The goal is an electron affinity of 5.15 eV, within 0.07 eV. The candidates are 9 single layers. We compute them one by one using revPBE+D3(BJ) in GPAW. One point on the geometry. The structures come from an earlier relaxation with PBE+D3(BJ).

Earlier calculations already give the band gap for each candidate. The table shows them.

| candidate | band gap (eV) |
|---|---|
| Mg2SnBr6 | 2.9 |
| GaS | 2.6 |
| CuAgI2 | 2.0 |
| CaCdH4O4 | 3.4 |
| Bi2S3 | 1.2 |
| Ge2AsP | 1.7 |
| Bi2Te3 | 1.2 |
| InS | 1.9 |
| MgPb3I8 | 2.8 |

Here is a rule of thumb for single layers. When the band gap is larger, the electron affinity is mostly smaller. Earlier results support this, and we use it to choose.

We start with Mg2SnBr6. The result is 3.30 eV.

We fell short. So we pick InS, which has a smaller band gap of 1.9 eV. The result is 4.41 eV.

The value is below the target. Next comes a crystal with a smaller band gap: Bi2S3, at 1.2 eV. Its result is 5.12 eV.

That result falls inside the tolerance. The search ends here with this crystal, after three runs.